Using r2SCAN in Quantum ESPRESSO, the pressure was adjusted from run to run to bring the band gap of LiAg3H4F8 (R-3m) to 2.25 eV, within 0.01 eV. Geometry relaxation was done separately with PBEsol, and the resulting structures were used as they stood. The available settings are limited to 0, 1.5, 3 and 6 GPa.

At 0 GPa, the starting point, the result is 2.34 eV. The first run used a setting at one end of the available range, and its value was too high. Only settings on one side therefore remain, and the next is 3 GPa, which gives 2.28 eV. The change was in the right sense but insufficient, so 6 GPa is tried, with a result of 2.25 eV. The value is accepted, being within the tolerance, and the search ends.